This entry searches 11 sheets that contain manganese for an ionisation energy of 6.253 eV, within 0.050 eV. Each candidate is calculated in turn with PBEsol in VASP.

For each candidate, the mean nearest-neighbour distance is known from earlier calculations. The values follow.

| candidate | mean nearest-neighbour distance (Å) |
|---|---|
| MnCdBr3Cl | 2.63 |
| MnNiCl4 | 2.40 |
| MnCdCl4 | 2.54 |
| MgMnBr4 | 2.66 |
| MnBiSbS4 | 2.63 |
| MnCdBr2Cl2 | 2.60 |
| MnBi2Se4 | 2.77 |
| MnBiSbTe4 | 2.93 |
| MnBiSbSe4 | 2.74 |
| MnBi2S4 | 2.65 |
| TiMnCl6 | 2.36 |

Earlier data on sheets that contain manganese link the mean nearest-neighbour distance to the ionisation energy. A larger mean nearest-neighbour distance there mostly means a lower ionisation energy. This directs the search.

Starting with MnBiSbS4 gives 5.208 eV.

This is too low. A crystal with a smaller mean nearest-neighbour distance is next: TiMnCl6, with 2.36 Å. It gives 6.231 eV.

This crystal is the one sought. The search ends.